To identify the share of Zr replaced by Ta giving a mean nearest-neighbour distance of 2.2432 Å (tolerance 0.0060 Å) for ZrC (rock salt), we performed PBEsol calculations in VASP at several settings. Runs are available at 0, 25, 50, 75 and 100 % and at no other settings.

The initial setting of 50 % results in 2.2630 Å.

This is too high, and since a single run does not indicate which direction to take, a second run was performed at 75 %. It gives 2.2463 Å.

The target of 2.2432 Å is met at 75 %, where the value is 2.2463 Å. This required two runs in total.